Search among crystals of space group Pmmm for a target density

This search looks among 13 crystals of space group Pmmm for a density of 9.4 g/cm³, within 0.3 g/cm³, calculating one candidate at a time with MACE-MPA-0 in MACE 0.3.16.

Below, the known mean atomic mass is given for each candidate.

```
candidate	mean atomic mass (u)
ReW6Mo	173.15
TaNbAl12Mo2	49.35
Hf2TiNbO8	52.15
Sn4TeSe2S	99.06
NiCuPdSn	86.84
TiMoB4	31.18
Al6Cu5Rh	48.54
Fe2CoPd	69.26
FeNi2Re	89.86
CoNiPtRu	103.44
Hf2TiNbN4	69.22
Ti2TaNbO8	41.47
MnCoPd2	81.68
```

Guiding the choice here is a trend from earlier results for crystals of space group Pmmm, in which a higher mean atomic mass mostly comes with a higher density.

Starting with TaNbAl12Mo2, the density comes out as 5.5 g/cm³.

Since the result is too low, FeNi2Re is chosen for its higher mean atomic mass (89.86 u). It gives 12.3 g/cm³.

Using a straight line through the last two results, the target mean atomic mass is about 72.58 u. Among the remaining candidates Fe2CoPd is closest, at 69.26 u, and yields 9.0 g/cm³.

Too low. Next comes MnCoPd2, whose mean atomic mass is higher at 81.68 u, and it gives 9.5 g/cm³.

That value lies within the tolerance, and the search among crystals ends here after four runs.